Which of 10 films that contain aluminium has a work function of 4.693 eV, within 0.020 eV? We calculate the work function candidate by candidate with PBE in the unnamed code.

The following table gives the mean nearest-neighbour distance of the candidates, as obtained in earlier calculations.

| candidate | crystal structure | film | mean nearest-neighbour distance (Å) |
|---|---|---|---|
| Al2CoRu(110) | Heusler | 8.3 Å | 2.510 |
| Mn2AlSb(100) | P2_1 | 4.9 Å | 2.605 |
| MgAlAu2(10-10) | P6_3/mmc | 11.5 Å | 2.656 |
| TiAl2(010) | Cmmm | 12.2 Å | 2.729 |
| MnAlNiSi(110) | F-43m | 4.0 Å | 2.423 |
| Al4Cu3(100) | C2/m | 17.4 Å | 2.585 |
| Al5NiPt2Ru2(110) | P4mm | 4.4 Å | 2.538 |
| Ca3Al2GaSb(100) | Imm2 | 6.5 Å | 2.842 |
| AlAg(11-20) | R-3m | 13.3 Å | 2.768 |
| Ga3AlN4(010) | C2/m | 7.5 Å | 2.018 |

Among films that contain aluminium, a larger mean nearest-neighbour distance has mostly gone together with a smaller work function in earlier results, and the search makes use of this.

The first candidate is Mn2AlSb(100), and its work function comes out as 4.268 eV. The result lies below the target. We move to a smaller mean nearest-neighbour distance and choose MnAlNiSi(110) (2.423 Å), which yields 4.599 eV. Since the result is too low, we go to a smaller mean nearest-neighbour distance: Ga3AlN4(010), at 2.018 Å, gives 4.691 eV. With its value inside the tolerance around the target of 4.693 eV, this crystal completes the search after three runs.